# Among crystals of space group Fmm2 that contain nitrogen, a crystal with a given formation energy

Which of 8 crystals of space group Fmm2 that contain nitrogen has a formation energy of -0.78 eV/atom, within 0.03 eV/atom? The formation energy is calculated with rev-vdW-DF2 in VASP for one candidate at a time.

Earlier calculations provide the volume per atom for every candidate, as collected in the following table.

```
candidate  volume per atom (Å³)
B8PN7                       9.8
B8AsN7                     10.0
B3Sb2N5                    12.3
Sc2B3N5                    10.4
Al2B3N5                    10.4
BN                          8.9
B8SbN7                     10.5
In2B3N5                    11.5
```

Among crystals of space group Fmm2 that contain nitrogen, a larger volume per atom has mostly gone with a higher formation energy in earlier results, and this guides the search.

First comes B8PN7, with a formation energy of -0.93 eV/atom. Next, because the value is too low, comes B8AsN7, whose volume per atom of 10.0 Å³ is larger. Its result is -0.77 eV/atom. Since this is within the tolerance of the target value, this crystal is the one that was looked for, found after two runs.